This entry records the search for the number of layers at which the minimum direct gap of SnSe2 (CdI2 type) reaches 0.863 eV, within 0.004 eV. Each run is a vdW-DF-cx calculation performed in VASP 6.6.1. The calculations start from structures that had already been relaxed at the PBE+D3(BJ) level. Calculations are available only at the following settings: 1, 2, 3 and 5 layers.

The initial setting is 2 layers, and the corresponding result is 0.876 eV. This is above the target. Since a single run does not show which direction to take, a second run is made at 1 layer. It gives 1.073 eV. Since the value moved away from the target, the next setting, 3 layers, is chosen on the other side. The result is 0.865 eV. The deviation from the target is within the tolerance, and the search stops here.